To establish the strain along [010] under uniaxial stress that gives ZnAl6SnN8 (Pm) a density of 4.19 g/cm³, within 0.01 g/cm³, a series of SevenNet-l3i5 calculations is run in SevenNet 0.13.0. Calculations are available only at -4.5, -3, -1.5 and 0 %.

A first calculation at -3 % yields 4.23 g/cm³. Because stretching a crystal usually lowers its density, a value that is too high points to 0 % as the next setting. This run gives 4.16 g/cm³.

A straight line through the last two runs reaches the target at about -1.3 %. The nearest available setting lies at -1.5 %, where the result is 4.20 g/cm³. With this result inside the tolerance, the search is complete after three runs.